Setting the pressure so that ZnPb3S4 (R-3m) has the required lattice parameter a

Find the pressure that brings the lattice parameter a of ZnPb3S4 (R-3m) to 3.9850 Å within 0.0020 Å. Calculations use MACE-MPA-0+D3(BJ) in MACE. The available settings are 0, 0.5, 1 and 2 GPa. Runs cannot be performed anywhere else.

The first run, at 0 GPa, gives 3.9970 Å. The value so far is too high. Since pressure usually shortens the lattice parameters, the next setting to try is 0.5 GPa, which gives 3.9845 Å.

That is close enough to the target, so we stop here. By interpolation, the setting for exactly 3.9850 Å is about 0.480 GPa.